The question here is at which strain along [001] under uniaxial stress the volume per atom of NbWAs2P2 (Cm) reaches 16.52 Å³, within 0.02 Å³. Calculations with r2SCAN in VASP are used to answer it. Runs are possible at -3, -1.5, 0, +1.5 and +3 % and at no other setting.

We start at 0 %, which gives 16.62 Å³.

The value so far is too high. Since stretching a crystal usually gives it more volume, the next run moves to -1.5 %, which gives 16.53 Å³.

The value falls within the tolerance of the target, which completes the search in two runs.